Finding the biaxial strain in the (0001) plane that gives GaAlN2 (P3m1) the wanted band gap

So here's the problem: for GaAlN2 (P3m1), what biaxial strain in the (0001) plane gives a band gap of 4.27 eV, to within 0.01 eV? We'll work it out with G0W0@LDA calculations in ABINIT. Before these calculations, the crystal structures had already been relaxed with PBE. Runs exist for -2.4, -1.6, -0.8 and 0 %. Those are the only settings we can pick from.

Starting at -0.8 %, the result is 4.19 eV. The result is too low. To find out which direction helps, we make a second run at -2.4 %, which comes out at 4.27 eV. So the result falls within the tolerance, and the search is finished after two runs.